**Determination of the biaxial strain in the (0001) plane that gives NaLiNb2O6 (R3) a specified density**

The objective is a density of 4.266 g/cm³ for NaLiNb2O6 (R3), to within 0.010 g/cm³, by adjusting the biaxial strain in the (0001) plane. Each run is a CHGNet 0.3.0 calculation in the chgnet package. Only the following settings can be evaluated: -2, -1, 0, +1 and +2 %.

At +1 %, the initial run gives 4.241 g/cm³. The value so far is too low. Since stretching a crystal usually lowers its density, the next run uses -1 %, which gives 4.366 g/cm³. The target lies between the results at -1 % and +1 %, so the next run is made at 0 %, between the two. It gives 4.306 g/cm³. The search ends without a setting that satisfies the tolerance. Between the adjacent settings 0 % and +1 % the result crosses 4.266 g/cm³, but neither value is close enough. Of the two, +1 % comes closest with 4.241 g/cm³. Interpolating linearly, the target would be reached at about +0.6 %.

A summary of the runs, arranged in the order in which they were made, is given in the following table.

\begin{tabular}{lr}
\hline
strain (\%) & density (g/cm³) \\
\hline
1 & 4.241 \\
-1 & 4.366 \\
0 & 4.306 \\
\hline
\end{tabular}